Using the unnamed code with HSE06, the electron affinity is calculated for candidates from 10 films that contain tellurium, one at a time, until one reaches 3.53 eV within 0.04 eV. The geometries used here are not relaxed with the same method as the properties. They come from an earlier relaxation with r2SCAN. The band gap of each candidate is known from earlier calculations and is listed below.

```
candidate,crystal structure,film,band gap (eV)
Hg3TeS2(11-20),P3m1,6.6 Å,1.55
ZnHg2Te3(010),Imm2,6.7 Å,1.74
MgZn2Cd2Te5(11-20),R3m,8.9 Å,2.55
Zn5Te4Se(11-20),R3m,8.5 Å,2.67
Cu2SnTe3(010),Imm2,6.4 Å,0.51
La2SbTe3(100),P4/nmm,8.8 Å,0.63
BaMo3Te3(0001),P6_3/m,4.6 Å,1.61
Cu2GeTeS2(100),Imm2,3.9 Å,1.40
ZnHg2TeS2(100),Imm2,4.3 Å,2.51
Cu2SiTe3(100),Imm2,4.2 Å,1.51
```

In earlier work on films that contain tellurium, those with a larger band gap were mostly found to have a smaller electron affinity. Candidates are picked with this in mind.

The first candidate is La2SbTe3(100), whose electron affinity comes out at 4.29 eV. This is too high, so a crystal with a larger band gap comes next: ZnHg2Te3(010), whose band gap is 1.74 eV. It gives 3.69 eV. Since the result is above the target, ZnHg2TeS2(100) is chosen next for its larger band gap of 2.51 eV. Its result is 3.52 eV. That matches the target of 3.53 eV to within tolerance, so this crystal is the one sought, found after three runs.